A screen of crystals of space group R3 that contain oxygen by longitudinal speed of sound

The search covers 10 crystals of space group R3 that contain oxygen, looking for a longitudinal speed of sound of 6.34 km/s with a tolerance of 0.09 km/s. Each candidate is calculated separately with SevenNet-0 in SevenNet.

The mean atomic mass of each candidate is already known and listed below.

<table>
<tr><th>candidate</th><th>mean atomic mass (u)</th></tr>
<tr><td>Sc2TiBiO6</td><td>44.3</td></tr>
<tr><td>ScGa3O6</td><td>35.0</td></tr>
<tr><td>LuScAlInO6</td><td>45.8</td></tr>
<tr><td>LiSn2BiO6</td><td>54.9</td></tr>
<tr><td>Y3AlO6</td><td>39.0</td></tr>
<tr><td>Cd2GeSnO6</td><td>51.2</td></tr>
<tr><td>In3SbO6</td><td>56.2</td></tr>
<tr><td>Al2GeSnO6</td><td>34.1</td></tr>
<tr><td>Ti2GaCuO6</td><td>32.5</td></tr>
<tr><td>ScAl2RuO6</td><td>29.6</td></tr>
</table>

Within crystals of space group R3 that contain oxygen, those with a higher mean atomic mass have mostly shown a lower longitudinal speed of sound in earlier results, and the selection follows this rule. First, LiSn2BiO6 is calculated, giving a longitudinal speed of sound of 5.00 km/s. The next candidate, Y3AlO6, has a lower mean atomic mass of 39.0 u, chosen because the last result was too low. Its result is 6.77 km/s. Following a straight line through the two latest results, the target lies at a mean atomic mass near 42.9 u, so Sc2TiBiO6 (44.3 u), the nearest remaining candidate, is tried and gives 5.78 km/s. After three runs, the search stops short of its aim. The accumulated results and the guiding rule place the mean atomic mass of the wanted crystal between 39.0 u and 44.3 u. None of the remaining candidates lies in that interval, and the nearest value obtained was 6.77 km/s, for Y3AlO6.